**Searching among films that contain zinc for a target work function**

The task is to find, among 14 films that contain zinc, a crystal with a work function of 4.36 eV, within 0.04 eV. Candidates are calculated one after another with r2SCAN in the unnamed code.

The mean nearest-neighbour distance of each candidate is known from earlier calculations and is listed in the following table.

\begin{tabular}{lrrr}
\hline
candidate & crystal structure & film & mean nearest-neighbour distance (Å) \\
\hline
Zn5Au(10-10) & P-62m & 12.4 Å & 2.616 \\
Sr3Zn3Ag4Au11(100) & – & 11 Å, Ag at the surface & 2.784 \\
ZnNiSe2(11-20) & R-3m & 3.6 Å & 2.314 \\
Zn5Ga5Cu3Ag2Ir5(100) & – & 10 Å, Ag at the surface & 2.580 \\
MgZnCuP2(11-20) & – & 8 Å, Cu at the surface & 2.362 \\
Zn2AuPd(110) & Heusler & 8.8 Å & 2.617 \\
Hf4ZnAu(110) & – & 9 Å, Zn at the surface & 2.863 \\
ZnAuPd2(101) & – & 9 Å, Au at the surface & 2.580 \\
Ti2ZnSn(110) & Pmmm & 11.8 Å & 2.799 \\
ScZnPd(100) & Cmcm & 8.5 Å & 2.647 \\
Ca5Zn4Co6Si10(100) & – & 10 Å, Zn at the surface & 2.431 \\
ZnAlIr4B4(110) & C2/m & 11.3 Å & 2.172 \\
CaZnNiP2(100) & I-4m2 & 3.9 Å & 2.363 \\
Zn2InTe3(001) & – & 9 Å, Zn at the surface & 2.817 \\
\hline
\end{tabular}

Since earlier results for films that contain zinc show that a larger mean nearest-neighbour distance mostly comes with a smaller work function, the candidates are chosen with this in mind. We begin with Zn5Au(10-10), which gives 3.89 eV. The value is below the target, which points to a smaller mean nearest-neighbour distance. Accordingly, CaZnNiP2(100) (mean nearest-neighbour distance 2.363 Å) is calculated and gives 4.35 eV. The result for CaZnNiP2(100), 4.35 eV, is close enough to the target, and the search is complete.